## Finding the thickness of a film with (11-20) faces that gives MgZnSe2 (R3m) a chosen minimum direct gap

This search looks for the thickness of a film with (11-20) faces that gives MgZnSe2 (R3m) a minimum direct gap of 2.26 eV, to within 0.04 eV. Each run is a PBE calculation in VASP. The possible settings are 4.1, 8.3, 12.4 and 16.6 Å. Values between them were not calculated.

The first run, at 12.4 Å, gives 2.04 eV. This falls short of the target. A second run is needed to find the direction. At 4.1 Å, the value is 2.72 eV. The target lies between the results at 4.1 Å and 12.4 Å. The next run is at 8.3 Å, between the two. It gives 2.23 eV. The result lies within the tolerance. No further runs were needed.